**Determination of the strain along [100] under uniaxial stress at which ZrTiSi4 (F222) attains a prescribed mean nearest-neighbour distance**

For ZrTiSi4 (F222), the strain along [100] under uniaxial stress is sought at which the mean nearest-neighbour distance amounts to 2.6144 Å, with a tolerance of 0.0005 Å. Calculations with PBE in CP2K serve to find it. The settings open to calculation are restricted to -2.4, -1.2, 0, +1.2 and +2.4 %.

The starting point is 0 %, for which 2.6087 Å is found. Because the current result is too low and stretching a crystal usually moves its atoms apart, the search proceeds to +1.2 %. The value found there is 2.6115 Å.

A linear estimate from the last two runs places the target at about +2.4 %. The run is therefore made at +2.4 %, the nearest available setting, and yields 2.6145 Å. This is within the tolerance, and the search ends.